We seek, among 12 crystals that contain aluminium, a crystal whose shear modulus equals 153 GPa to within 4 GPa. Each candidate is computed in turn with PET-OMAD-S+D3(BJ) in UPET.

From earlier calculations, the formation energy of every candidate is already known and is given in the following table.

| candidate | structure | formation energy (eV/atom) |
|---|---|---|
| YAl4N5 | I4/m | -1.40 |
| Al3In2As5 | Imm2 | -0.26 |
| AlGaInN3 | Cm | -0.74 |
| Sc2AlInN4 | C2/m | -1.39 |
| Al2AsP | R3m | -0.43 |
| Al3GaInAs5 | Pm | -0.28 |
| Al3In5P4N4 | P3m1 | -0.19 |
| AlGeP | P3m1 | -0.29 |
| Al5As2P3 | Imm2 | -0.45 |
| AlGaIn4N6 | Pc | -0.33 |
| LiAlSi2N4 | I-4 | -1.40 |
| AlIn2SbAs2 | Imm2 | -0.11 |

Guided by earlier results for crystals that contain aluminium, in which a higher formation energy mostly accompanies a lower shear modulus, the search picks candidates accordingly.

The first candidate, AlGeP, gives a shear modulus of 42 GPa. Next is YAl4N5, whose formation energy of -1.40 eV/atom is lower. Its result is 155 GPa. Since this agrees with the target of 153 GPa, the search ends with this crystal.